Which of these 9 crystals that contain indium has a Debye temperature of 299 K, within 7 K? We calculate the Debye temperature one candidate at a time with r2SCAN+rVV10 in VASP 6.6.1.

Here is the volume per atom of every candidate, as found in earlier calculations.

```
candidate,structure,volume per atom (Å³)
InSb,wurtzite,34.768
In3As2P,I-4m2,27.260
InN,wurtzite,15.524
InAs,Pa-3,25.773
InAuO2,R-3m,14.661
GaIn3As4,P-43m,26.681
ZrIn3,Cu3Au type,22.153
GaInN2,R-3m,10.965
InAs,wurtzite,28.177
```

Previous calculations on crystals that contain indium show a pattern: where the volume per atom is larger, the Debye temperature is mostly lower. This steers our choice. First up is InAs (wurtzite), with a Debye temperature of 245 K. To bring the value up to the target, we chose a crystal with a smaller volume per atom, namely InAs (Pa-3) at 25.773 Å³. The result is 254 K. Going by a linear estimate from the last two results, the target lies at a volume per atom of about 13.753 Å³. The best match left is InAuO2 at 14.661 Å³, giving 257 K. The result is below the target, so the next pick has a smaller volume per atom. That is GaInN2, with 10.965 Å³, and it gives 557 K. After four runs, we have not found the crystal we were looking for. The results and the search rule point to a volume per atom between 10.965 Å³ and 14.661 Å³, aiming at 299 K, yet no candidate left to try has a value there. Of everything computed, InAuO2 came closest with 257 K.